### How the share of Si replaced by Sn controls the elastic constant C33 of Si3Ge3N8 (R-3m)

Using PBE in the unnamed code, we look for the share of Si replaced by Sn that brings the elastic constant C33 of Si3Ge3N8 (R-3m) to 476 GPa, within 10 GPa. Keep in mind, though, that runs are possible at 0, 33.3, 66.7 and 100 % and nowhere in between.

We start at 66.7 %, which gives 446 GPa.

That is too low, and from a single run we can't tell which way to move, so the second run goes at 100 %. It gives 397 GPa.

From the last two runs, a straight line suggests about 46 %. So 33.3 % is next, being the nearest we have, and it comes out at 494 GPa.

What we end up with is a target, 476 GPa, caught between 33.3 % and 66.7 %, two adjacent settings whose results both miss it by more than the tolerance. Of the two, 33.3 % comes closer, giving 494 GPa, and a linear estimate between them places the target at about 46 %.